## Finding the strain along [010] under uniaxial stress at which ZrHfTi2Si4Ge4 (C222) reaches a target mean nearest-neighbour distance

For ZrHfTi2Si4Ge4 (C222), the strain along [010] under uniaxial stress is varied until the mean nearest-neighbour distance comes to 2.600 Å, within 0.002 Å. The calculations use PBEsol in GPAW. Only the settings -1.5, -0.75, 0, +0.75 and +1.5 % are available for runs.

At +0.75 %, the result is 2.636 Å.

The search moves to 0 %, because the value is too high and stretching a crystal usually moves its atoms apart. At 0 % the result is 2.624 Å.

A linear estimate from the last two runs puts the target near −1.50 %. The next run is at −1.5 %, the closest setting available, and gives 2.601 Å.

That meets the target of 2.600 Å. Search complete.